Our goal here is a density of 12.053 g/cm³ for CuAuHg2Si2 (F222), within 0.060 g/cm³. We vary the pressure and calculate each setting with SevenNet-l3i5 in SevenNet. The runs are limited to 0, 5, 10 and 15 GPa, and nothing in between.

We start at 10 GPa and get 11.705 g/cm³.
Right now we are too low. Here the physics helps: pressure raises the density. That points us to 15 GPa, which gives 12.066 g/cm³.
That is within the tolerance, so we stop here after two runs.
If we interpolate between the runs, we hit exactly 12.053 g/cm³ at about 14.82 GPa.